At which biaxial strain in the (0001) plane does the band gap of AlGa2N3 (P3m1) reach 3.54 eV, within 0.02 eV? We answer this with calculations using HSEsol in VASP 6.6.1. All structures had first been relaxed with PBEsol. The properties were then calculated with another method. Only the following settings can be used in a run: 0, +1, +2 and +3 %.

The first setting tried is 0 %, which gives 3.62 eV. The result of the first run, made at the edge of the range of settings, was above the target. This leaves settings on one side only. Of these, +1 % is run next, with the result 3.53 eV. No further runs are needed, because this value is within the tolerance. In total, the search took two runs. Exactly 3.54 eV would lie at about +0.89 %, by interpolation between the runs.